We want to know at which thickness of a hydrogen-capped film with (11-20) faces the ionisation energy of SiGe (wurtzite) reaches 4.9 eV, within 0.1 eV. We answer this with PBE calculations in CP2K 2026.2. Runs are available at 5.9, 7.9, 9.9 and 11.9 Å and at no other settings.

At 9.9 Å, the starting point, the calculation yields 4.7 eV.

The value lies below the target. One point does not show the direction of change, so we try 11.9 Å next and get 4.6 eV.

Since the last step took us away from the target, the next setting is 7.9 Å, on the other side. It gives 4.9 eV.

This is within the tolerance, so the search is complete.